## Share of La replaced by Y needed for a chosen lattice parameter b in La3NbO7 (Cmcm)

Which share of La replaced by Y brings the lattice parameter b of La3NbO7 (Cmcm) to 7.5910 Å? We accept results within 0.0100 Å. Each run is done with SevenNet at the SevenNet-0 level. Only the settings 0, 33.3, 66.7, 83.3 and 100 % are available for runs.

Starting point: 33.3 %. This gives 7.5647 Å. The value is below the target. To find the direction, a second run is made at 83.3 %. The result is 7.4448 Å. The last step went the wrong way. The next run is on the other side, at 0 %. It gives 7.6233 Å. The target of 7.5910 Å lies between the results for 0 % and 33.3 %. These two settings are neighbours. Neither result falls within the tolerance. The nearest is 33.3 %, at 7.5647 Å. A linear estimate puts the matching setting at about 18 %.